Finding a crystal with a given Debye temperature among crystals of three elements

Among 10 crystals of three elements, we looked for a crystal whose Debye temperature came to 363 K, to within 10 K, running PET-OMat-S+D3(BJ) in UPET for one candidate at a time. From earlier calculations we already had the mean nearest-neighbour distance of each candidate, listed below.

| candidate | structure | mean nearest-neighbour distance (Å) |
|---|---|---|
| LiZnP | half-Heusler | 2.4422 |
| Si3Ge4Pb | Amm2 | 2.4378 |
| GaAuTe2 | I-42d | 2.6729 |
| Ga2AsP | Cm | 2.3830 |
| KBaI3 | Pnma | 3.4242 |
| AlInS3 | R3c | 2.4174 |
| Mg6TeS5 | C2 | 2.4604 |
| Cd2TeS | P-4m2 | 2.6330 |
| Cd4TeS3 | P-4m2 | 2.5844 |
| CaLiH3 | cubic perovskite | 1.9202 |

For crystals of three elements, earlier results suggested that when the mean nearest-neighbour distance was larger, the Debye temperature was mostly lower. That steered the choice.

1. We picked CaLiH3 to start with, and it came out at 897 K.
2. With the result above the target, we chose GaAuTe2, which had a larger mean nearest-neighbour distance at 2.6729 Å, and got 176 K.
3. A straight line through the last two results put the target at a mean nearest-neighbour distance of about 2.4777 Å. Of the crystals left, Mg6TeS5 came nearest, with 2.4604 Å, and it gave 298 K.
4. Going by a straight line through the two latest results, we wanted a mean nearest-neighbour distance near 2.3472 Å. That pointed to Ga2AsP, with 2.3830 Å, which gave 363 K.

This was the crystal we wanted, so we stopped there.